Using MACE with MACE-MPA-0, the density is calculated for candidates from 9 crystals that contain oxygen, one at a time, until one reaches 8.8 g/cm³ within 0.2 g/cm³. The candidates, with their previously known mean atomic masses, are these:

| candidate | structure | mean atomic mass (u) |
|---|---|---|
| CrMoO6 | P4/mmm | 30.49 |
| NbAlSi2O8 | I-4m2 | 25.34 |
| AlCoBi2O6 | P4/mmm | 59.99 |
| BaGe2PbO6 | Fm-3m | 58.58 |
| ZrHf2VO8 | C2/m | 52.26 |
| Mg2Al2GaInO8 | Pm | 29.65 |
| TiInH2O4 | Pm | 28.59 |
| TiAlBi2O6 | R-3 | 58.88 |
| Lu4ZrSe4O4 | C2/m | 90.08 |

Earlier results for crystals that contain oxygen show that those with a higher mean atomic mass mostly have a higher density, and this guides the choice of candidates.

A first calculation, for NbAlSi2O8, returns 4.2 g/cm³. With the value below the target, a candidate with a higher mean atomic mass is needed, and AlCoBi2O6 (59.99 u) gives 8.9 g/cm³. This meets the target of 8.8 g/cm³ to within tolerance, and the search among the crystals ends.